# Worked example: which biaxial strain in its plane yields the wanted film height for CdSnS3 (single layer)

Exercise: find the biaxial strain in its plane for which the film height of CdSnS3 (single layer) equals 6.10 Å to within 0.01 Å. We use PBEsol, as implemented in Quantum ESPRESSO 7.5. The allowed settings are -0.75, 0, +0.75 and +1.5 %, and no others.

Start with a run at 0 %. This gives 6.17 Å.

The value exceeds the target. We do not yet know the direction of change, so a second run is made at −0.75 %. The result is 6.22 Å.

A straight line through the last two runs reaches the target at about +1.05 %. The nearest available setting is +0.75 %. It gives 6.14 Å.

The linear estimate is +1.50 %. Of the available settings, +1.5 % is nearest. It yields 6.09 Å.

This is within the tolerance. The search ends here.